We ask which of 12 crystals of three elements has a minimum direct gap of 0.800 eV, within 0.200 eV. We compute the minimum direct gap for one candidate at a time with RPBE in VASP. All structures had been relaxed with PBEsol before these calculations.

The table below lists the known mean atomic mass of each candidate.

\begin{tabular}{lr}
\hline
candidate & mean atomic mass (u) \\
\hline
GaBAs2 (R3m) & 58 \\
ScTaO4 (P2/c) & 48 \\
Al2SiO5 (C2/c) & 20 \\
ZrSiO4 (I-4m2) & 31 \\
Bi2SeO2 (I4/mmm) & 106 \\
SiGeO4 (P2\_1) & 27 \\
MgSiN2 (I-42d) & 20 \\
BaInAs (P3m1) & 109 \\
CaCrS4 (I4\_1/amd) & 37 \\
CdHgS2 (Pmn2\_1) & 94 \\
MgSiN2 (R-3m) & 20 \\
RbCaI3 (Pnma) & 101 \\
\hline
\end{tabular}

Among crystals of three elements, those with a higher mean atomic mass mostly have a smaller minimum direct gap, according to earlier results. The search uses this trend.

We start with RbCaI3, which gives 3.590 eV.

The value lies above the target, so we move to a higher mean atomic mass. BaInAs has 109 u and gives 0.829 eV.

It matches 0.800 eV within the tolerance. The search ends after two runs.